## Picking a crystal by mean nearest-neighbour distance among crystals of space group C2/m

Task: among 12 crystals of space group C2/m, find one with a mean nearest-neighbour distance of 2.248 Å, within 0.020 Å. Each candidate is calculated separately with PBEsol in VASP.

The following table gives the mean atomic mass, which is known in advance for all candidates:

| candidate | mean atomic mass (u) |
|---|---|
| CaFeBrO2 | 42 |
| Na2LiCo3O6 | 27 |
| Al6Ni5Pd | 47 |
| TiNb2VSe8 | 76 |
| ZrTaC2 | 74 |
| Tl2BiSbS4 | 108 |
| Hf2Ti3N5 | 57 |
| Zn2CdGeSn2O8 | 49 |
| TiNb4CN4 | 49 |
| LiInSe | 67 |
| Rb3GaO3 | 53 |
| Fe5Co2 | 57 |

In earlier results for crystals of space group C2/m, crystals with a higher mean atomic mass mostly show a larger mean nearest-neighbour distance. That is the rule used here to select candidates. Starting with Na2LiCo3O6, the result is 1.992 Å. Since the result is too low, we pick a crystal with a higher mean atomic mass, namely Zn2CdGeSn2O8 (49 u), and get 2.060 Å. Too low. A higher mean atomic mass is needed, so Hf2Ti3N5 (57 u) is next, giving 2.128 Å. A straight line through the last two results puts the target at a mean atomic mass of about 71 u. Among the candidates left, ZrTaC2 comes nearest (74 u), and it gives 2.236 Å. Here the search ends, since this is the crystal we wanted.